This part asks at which strain along [010] under uniaxial stress the density of TaCoRhRu (Pmmm) comes to 13.280 g/cm³, with a tolerance of 0.010 g/cm³. To answer this, calculations were run with PET-OMat-S in UPET. It should be kept in mind that runs are possible only at -3, -1.5, 0, +1.5 and +3 %.

The value at 0 %, the first setting tried, is 13.248 g/cm³. Because stretching a crystal usually lowers its density, and the value at this point is too low, it makes sense to move to -3 %. This run gave 13.364 g/cm³. Drawing a straight line through the last two results puts the target at about -0.8 %. The closest available setting is -1.5 %, and there the value is 13.308 g/cm³. Between -1.5 % and 0 % there are no further settings to try, and the target of 13.280 g/cm³ lies between their results without either being within the tolerance. The closest result is 13.308 g/cm³, obtained with -1.5 %. A straight line between the two points crosses the target at about -0.8 %.